The biaxial strain in the (0001) plane at which the density of Si3GeSnC3 (P3m1) reaches 4.426 g/cm³ within 0.010 g/cm³ is sought. It is determined by GFN1-xTB calculations with tblite. Only -1.5, 0, +1.5 and +3 % are supported as settings for new runs.

Starting at 0 %, the result is 4.517 g/cm³.

It is known that stretching a crystal usually lowers its density. With the current value too high, +1.5 % was therefore chosen next, and 4.424 g/cm³ was obtained.

This is within the tolerance, and the search ends.